**Adjusting biaxial strain in the (11-20) plane to set the mean nearest-neighbour distance of SiGe (R-3m)**

Calculations with PBEsol in VASP 6.6.1 were used to find the biaxial strain in the (11-20) plane that brings the mean nearest-neighbour distance of SiGe (R-3m) to 2.3477 Å within 0.0010 Å. Within this data set, the setting takes the values -1.5, -1, -0.5 and 0 % only.

The initial calculation at -0.5 % yields 2.3639 Å. Because stretching a crystal usually moves its atoms apart and the present value is too high, setting -1.5 % was taken next. It gave 2.3477 Å. This meets the target within the tolerance, so the search terminates.